Adjusting pressure to reach a target c-axis product of resistivity and mean free path in Ru (hcp)

For Ru (hcp), the pressure is varied until the c-axis product of resistivity and mean free path comes to 3.73 ×10⁻¹⁶ Ω m² within 0.01 ×10⁻¹⁶ Ω m², with each run calculated by PBE in VASP. For now, the runs are limited to the settings 0, 4, 8 and 16 GPa.

A first run at 8 GPa comes out at 3.79 ×10⁻¹⁶ Ω m².

As the value is above the target and the direction is not yet known, a run at 4 GPa follows. The result is 3.81 ×10⁻¹⁶ Ω m².

Next, 16 GPa is chosen as the setting nearest to 20.0 GPa, where a straight line through the last two runs meets the target. It gives 3.73 ×10⁻¹⁶ Ω m².

With this result inside the tolerance, no further runs are needed.